A crystal with an electron affinity of 3.416 eV, within 0.080 eV, was searched for among 8 films that contain sulfur. To this end, the electron affinity was computed with VASP 6.6.1, using SCAN, for one candidate at a time. All calculations were performed on geometries previously relaxed with PBEsol. Earlier calculations provide the band gap for every candidate. These values are given below.

```
candidate       crystal structure                    film  band gap (eV)
PtS(101)                        –   9 Å, S at the surface           0.51
GaInSeS(100)               Pmn2_1                   7.7 Å           1.38
Na2Zn2S3(010)              P2_1/c                   3.5 Å           3.09
Sn2TeS(11-20)                R-3m                   4.3 Å           1.34
ZnCd2SeS2(010)               Imm2                  12.2 Å           1.87
Mg2SeS(010)                  Pmmn                  21.3 Å           2.52
PbSO3(010)                 P2_1/m                  10.6 Å           3.40
SrSnS2(110)                     –  8 Å, Sn at the surface           1.22
```

The choice of the next candidate was based on earlier results for films that contain sulfur, according to which a larger band gap is mostly accompanied by a smaller electron affinity.

1. For PtS(101), the first candidate, the electron affinity was calculated as 5.040 eV.
2. A crystal with a larger band gap was required, since the result was too high. For Mg2SeS(010), with 2.52 eV, the calculation yielded 2.692 eV.
3. A straight line through the last two results put the target at a band gap of about 1.90 eV. Of the candidates left, ZnCd2SeS2(010) came nearest, at 1.87 eV, and gave 4.107 eV.

The search was ended without a match after three runs. From the results obtained and the rule used to guide the search, the wanted crystal would be expected to have a band gap between 1.87 eV and 2.52 eV, but none of the untried candidates falls within this interval. The closest value was found for ZnCd2SeS2(010), at 4.107 eV.